For ScF3 (ReO3 type), which strain along [110] under uniaxial stress brings the volume per atom to 16.099 Å³, within 0.006 Å³? Each trial is a PBEsol calculation in Quantum ESPRESSO. The available settings are -3, -2, -1 and 0 %. There are no runs at any other setting.

We start at 0 %. That gives 16.225 Å³. We know that stretching a crystal usually gives it more volume. With the current value too high, that points to -2 %, and the run there gives 16.146 Å³.

Draw a straight line through the last two points: it hits the target near -3.2 %. We take -3 %, the closest setting, and get 16.103 Å³. That is close enough to 16.099 Å³, within the tolerance, so the search ends after three runs.